This section determines the share of As replaced by P that gives GaAs (zinc blende) a density of 4.954 g/cm³, within 0.050 g/cm³, from GFN1-xTB calculations in tblite 0.8.0. The available settings are limited to 0, 25, 50 and 75 %.

The search begins at 25 %, which gives 4.701 g/cm³. This is too low, and a single run does not show which way to go, so we add a run at 0 %. It gives 4.983 g/cm³. The search therefore ends after two runs, since the result falls within the tolerance. We interpolate between the calculated points and find that exactly 4.954 g/cm³ lies near 2.6 %.